The task is to find the biaxial strain in the (100) plane at which the volume per atom of SrEuTi2O6 (I-42m) reaches 12.07 Å³, within 0.02 Å³, using MACE-MPA-0 calculations in MACE. The available settings were limited to -1, 0, +1 and +2 %.

With the setting at +1 %, the first result is 12.39 Å³.

With the value too high, the choice of the next setting follows from the fact that stretching a crystal usually gives it more volume. It is 0 %, with a result of 12.23 Å³.

Linear estimation from the last two runs gives about -1.0 %. At -1 %, the closest setting available, the result is 12.07 Å³.

That result lies close enough to 12.07 Å³, so no further run is needed.

Below, the runs are collected in the order in which they were performed.

| strain (%) | volume per atom (Å³) |
|---|---|
| 1 | 12.39 |
| 0 | 12.23 |
| -1 | 12.07 |